### Target formation energy in crystals of space group Pmn2_1

We calculate the formation energy of 12 crystals of space group Pmn2_1 one after the other with PBEsol in VASP 6.6.1, until a value lies within 0.100 eV/atom of -3.245 eV/atom. Earlier calculations give the mean nearest-neighbour distance of each candidate, listed below.

```
candidate	mean nearest-neighbour distance (Å)
Ga4CdAu	2.631
FeCo2WP2	2.219
TiPtGe2	2.561
InCuAg2	2.799
ZnCu2PbS4	2.316
TiNb2MnP2	2.427
ZnNiAs2Te2	2.392
LaSc2AlO6	1.952
Mg3Zn3Se4S2	2.420
LiYTi2O6	1.926
ZrPdSi2	2.561
MgHf2CdO6	2.082
```

Within crystals of space group Pmn2_1, earlier results link a larger mean nearest-neighbour distance to a higher formation energy in most cases. Candidates are chosen with this in mind.

The first candidate is ZnNiAs2Te2, with a formation energy of -0.054 eV/atom.

Since the value is above the target, the next candidate has a smaller mean nearest-neighbour distance: LiYTi2O6 at 1.926 Å, giving -3.183 eV/atom.

This value matches the target of -3.245 eV/atom within the tolerance, so the search ends with this crystal.